At which share of Sn replaced by Ga does the density of states near the Fermi level of SiSn (Cm) reach 0.238 states/eV per atom, within 0.008 states/eV per atom? We answer this with calculations using LDA in CP2K 2026.2. The available settings are 0, 6.25, 12.5 and 25 %. Values between them cannot be run.

The first setting tried is 6.25 %, which gives 0.121 states/eV per atom.

The value is below the target. With only one run we cannot tell which way to move, so we try 25 %. The result is 0.239 states/eV per atom.

No further runs are needed, because this value is within the tolerance. In total, the search took two runs.

An interpolation between the runs places exactly 0.238 states/eV per atom at about 24.84 %.